The aim is to find the strain along [11-20] under uniaxial stress at which Si2Ge5C (P3m1) has a volume per atom of 18.222 Å³, to within 0.030 Å³. Calculations use LDA in CP2K 2026.2. Only the settings -3, -1.5, 0, +1.5 and +3 % can be computed, and the search is restricted to them.

The search begins at 0 %, which gives 18.560 Å³.

Setting −1.5 % is tried next and gives 18.400 Å³. The choice follows from the last result being too high, since stretching a crystal usually gives it more volume.

From the last two runs, a linear estimate gives −3.2 %. At −3 %, the closest available setting, the result is 18.235 Å³.

With this, the target is met and the search is complete.